**Crystals that contain phosphorus and the search for a wanted formation energy**

The task is to find, among 14 crystals that contain phosphorus, a crystal with a formation energy of -0.868 eV/atom within 0.080 eV/atom. We use PBE+U in VASP and treat the candidates one by one.

The table below lists the volume per atom for every candidate, taken from earlier calculations.

```json
[
  {"candidate": "SrGd2Tl2P4", "structure": "Pnnm", "volume per atom (Å³)": 27.8},
  {"candidate": "EuRu2BP", "structure": "Cmcm", "volume per atom (Å³)": 15.9},
  {"candidate": "LiVP2O7", "structure": "P2_1", "volume per atom (Å³)": 12.4},
  {"candidate": "MnAgP2O7", "structure": "P2_1", "volume per atom (Å³)": 12.8},
  {"candidate": "Gd2Zn2P3", "structure": "C2/m", "volume per atom (Å³)": 19.9},
  {"candidate": "Mn3CrP4O16", "structure": "Pm", "volume per atom (Å³)": 11.9},
  {"candidate": "EuZnP", "structure": "P6_3/mmc", "volume per atom (Å³)": 22.0},
  {"candidate": "LiCoPO4", "structure": "Pnma", "volume per atom (Å³)": 10.2},
  {"candidate": "EuGdP6", "structure": "C2/m", "volume per atom (Å³)": 20.6},
  {"candidate": "EuCu4P2", "structure": "P4_2/mnm", "volume per atom (Å³)": 15.1},
  {"candidate": "Cr2NiP2O10", "structure": "P2_1/c", "volume per atom (Å³)": 11.4},
  {"candidate": "K2Co2P2O9", "structure": "P-1", "volume per atom (Å³)": 16.8},
  {"candidate": "GdFe4P12", "structure": "Im-3", "volume per atom (Å³)": 13.9},
  {"candidate": "Co2PdP2O8", "structure": "P2_1/c", "volume per atom (Å³)": 12.0}
]
```

For crystals that contain phosphorus, previous results indicate that volume per atom and formation energy mostly rise together, so that a larger volume per atom points to a higher formation energy. This serves as a guide in the search.

We begin with LiCoPO4, which gives -2.377 eV/atom. Since the result falls short of the target, the next candidate has a larger volume per atom. We take Gd2Zn2P3 (19.9 Å³) and find -0.874 eV/atom. The result meets the target of -0.868 eV/atom, so this crystal is the one sought.